### Biaxial strain in the (100) plane needed for a given mean nearest-neighbour distance of Cu2ZnSnSe4 (I-42m)

The question is at which biaxial strain in the (100) plane the mean nearest-neighbour distance of Cu2ZnSnSe4 (I-42m) reaches 2.4444 Å, within 0.0005 Å. Calculations with r2SCAN in the unnamed code answer it. Runs are available only at 0, +0.5, +1 and +1.5 %.

The search starts at 0 %. The result is 2.4385 Å.

So far the result is too low. Because stretching a crystal usually moves its atoms apart, the search moved to +0.5 %. That run gave 2.4414 Å.

A straight line through the last two results meets the target near +1.02 %. The run at +1 % gives 2.4445 Å.

This is within the tolerance of the target, so the search stops.

Below is a table of all runs from this description, listed in order of execution.

| strain (%) | mean nearest-neighbour distance (Å) |
|---|---|
| 0 | 2.4385 |
| 0.5 | 2.4414 |
| 1 | 2.4445 |